# Screening crystals of space group Amm2 that contain platinum for a specified transverse speed of sound

The aim here is to identify, among 9 crystals of space group Amm2 that contain platinum, a crystal whose transverse speed of sound equals 1.35 km/s within 0.02 km/s. Candidates are calculated one after another with PET-OMAD-S in UPET 0.3.1. The volume per atom of each candidate is known from earlier calculations and is listed below.

| candidate | volume per atom (Å³) |
|---|---|
| BaHfPt2 | 25.1 |
| CaHfPt2 | 19.5 |
| SrHfPt2 | 21.5 |
| LaHfPt2 | 21.3 |
| Lu3InPt3Sn2 | 20.4 |
| Cu3AgPt2 | 13.5 |
| La2Hg3Pt3 | 22.1 |
| PdPtSi | 14.1 |
| Lu3In2Pt3Sn | 20.3 |

The choice is guided by a trend in earlier results for crystals of space group Amm2 that contain platinum: those with a larger volume per atom mostly show a lower transverse speed of sound. LaHfPt2 is calculated first and gives 1.50 km/s. Since the value exceeds the target, the next candidate should have a larger volume per atom. The choice falls on La2Hg3Pt3 (22.1 Å³), which gives 1.35 km/s. This identifies the crystal sought, and the search concludes after two runs.